The aim is to find, among 12 crystals that contain zinc, one whose formation energy comes to -0.49 eV/atom, within 0.08 eV/atom. I ran PBE in Quantum ESPRESSO 7.5 for one candidate at a time.

For reference, this table shows the volume per atom of each candidate from earlier calculations.

| candidate | volume per atom (Å³) |
|---|---|
| Zn3GeO4 (P3m1) | 13.40 |
| MgZn3CdO5 (Cm) | 13.09 |
| ZrZn2 (cubic Laves) | 16.78 |
| ZnCdTe2 (P-4m2) | 32.78 |
| ZnS (rock salt) | 16.58 |
| ZnSnAsP (R3m) | 24.79 |
| La2ZnNiO6 (R-3) | 11.90 |
| Nb2ZnCdO7 (C2) | 14.95 |
| Cs2Zn3SN2 (P6/mmm) | 30.80 |
| MgZnO2 (R-3m) | 9.89 |
| MgZnO2 (Cmmm) | 12.78 |
| ZnCd4O5 (I4/mmm) | 12.94 |

Among crystals that contain zinc, the earlier calculations mostly pair a larger volume per atom with a higher formation energy. I applied this rule only to crystals that contain zinc when choosing the next candidate.

I calculated ZrZn2 first. The result was -0.29 eV/atom.

That is too high, so I moved to a crystal with a smaller volume per atom: Nb2ZnCdO7, at 14.95 Å³. It gave -2.15 eV/atom.

Following a straight line through the last two results leads to a volume per atom of about 16.58 Å³. I ran ZnS, the nearest remaining candidate at 16.58 Å³, and obtained -0.50 eV/atom.

That matches the target of -0.49 eV/atom within the tolerance, which makes this crystal the one sought. The search took three runs.